We search for the biaxial strain in the (0001) plane at which the density of Ga3In4As5P2 (R3m) reaches 5.19 g/cm³ within 0.02 g/cm³, computing each run with PBE in VASP. We restrict the calculations to the settings -2.4, -1.2, 0, +1.2 and +2.4 %, since the setup admits no others.

At -1.2 %, the first calculation yields 5.09 g/cm³.

The current value is too low. Since stretching a crystal usually lowers its density, the search moves to -2.4 %, which gives 5.18 g/cm³.

That meets the tolerance, so no further run is needed.